Which of these 9 crystals of space group P-3m1 that contain oxygen comes to a volume per atom of 13.34 Å³, within 0.10 Å³? Each is calculated in turn with MACE-MPA-0 using MACE. The table below gives the known mean atomic mass of every candidate.

| candidate | mean atomic mass (u) |
|---|---|
| LaBiO3 | 79.18 |
| Pr2O3 | 65.96 |
| Sr3MgNb2O9 | 41.13 |
| Al3Ga4InO12 | 33.33 |
| BaSr2Hf3O9 | 66.14 |
| ScBiO3 | 60.39 |
| YBiO3 | 69.18 |
| AlIn2Cu3O6 | 45.27 |
| Ca2SiO4 | 24.61 |

Previous work on crystals of space group P-3m1 that contain oxygen shows that their mean atomic masses and volumes per atom mostly increase together, which guides the selection. First comes Pr2O3, whose volume per atom is 16.05 Å³. Since the value exceeds the target, Sr3MgNb2O9 follows, with a lower mean atomic mass of 41.13 u. It yields 13.35 Å³. This crystal is therefore the one sought, and the search ends after two runs.